At which pressure does the band gap of LuYSi2O7 (C2) reach 5.450 eV, to within 0.004 eV? Calculations with r2SCAN in VASP can answer that. These values rest on structures that had already been relaxed with a different method, PBEsol. Not every setting is open to calculation. Runs can be carried out at 0, 1.5, 3, 4.5 and 6 GPa only.

At 0 GPa, the starting point, the result is 5.398 eV.

A shortfall at the very edge of the range tells us where not to look. The search therefore continues on the one remaining side with 3 GPa, which returns 5.448 eV. That is within the tolerance, so the search ends after two runs.